## Finding the biaxial strain in the (001) plane at which Fe6CoPt (P4/mmm) reaches a target volume per atom

To determine at which biaxial strain in the (001) plane the volume per atom of Fe6CoPt (P4/mmm) comes to 11.50 Å³ (within 0.01 Å³), we performed a series of EAM calculations with LAMMPS. Runs can be carried out only at 0, +1, +2 and +3 %, with no intermediate settings.

The first run, at +3 %, gives 11.71 Å³. So far the value is too high. It is known that stretching a crystal usually gives it more volume, and the search therefore continues with +2 %, for which we obtain 11.64 Å³. The linear estimate based on the last two runs is about 0.0 %, and the closest setting that can be used, 0 %, gives 11.50 Å³. The result lies close enough to 11.50 Å³ to fall within the tolerance, and no further runs are needed.